Matching a wanted maximum atomic orbital moment among crystals that contain titanium

We search 11 crystals that contain titanium for a maximum atomic orbital moment of 0.032 μB, allowing a deviation of 0.001 μB. The calculations, one candidate at a time, use r2SCAN+SOC in VASP. All calculations start from structures that were relaxed with r2SCAN in a previous step.

Earlier calculations already give the maximum atomic spin moment for each candidate, as listed in the following table.

| candidate | max. spin moment of an atom (μB) |
|---|---|
| LaTiAl2O6 (P4/mmm) | 1.030 |
| TiAu (CsCl type) | 0.813 |
| Ti3VN4 (Pm-3m) | 1.610 |
| TiSnH6 (Fm-3m) | 1.468 |
| TiAlCu2 (P4/mmm) | 0.703 |
| Sr2TiRuO6 (Fm-3m) | 1.432 |
| MgTiPt2 (P4/mmm) | 0.504 |
| TiHg (P4/nmm) | 0.429 |
| TiGaO3 (R3c) | 0.892 |
| TiN (WC type) | 0.600 |
| TiNbV2O8 (P2/m) | 1.443 |

Since earlier results for crystals that contain titanium show that those with a larger maximum atomic spin moment mostly have a larger maximum atomic orbital moment, we let the maximum atomic spin moment guide our choice.

As a first candidate we take TiAlCu2, which gives 0.009 μB. Since we are below the target, the next candidate should have a larger maximum atomic spin moment. We choose Sr2TiRuO6, whose maximum atomic spin moment is 1.432 μB, and get 0.030 μB. A straight line through the last two results puts the target at a maximum atomic spin moment of about 1.501 μB. Nearest remaining: TiSnH6 (1.468 μB), which gives 0.065 μB. The result lies above the target. Following the rule of thumb, we pick a crystal whose maximum atomic spin moment is smaller, namely TiNbV2O8 (1.443 μB), and obtain 0.033 μB. The search among the crystals is complete, since this one meets the target of 0.032 μB.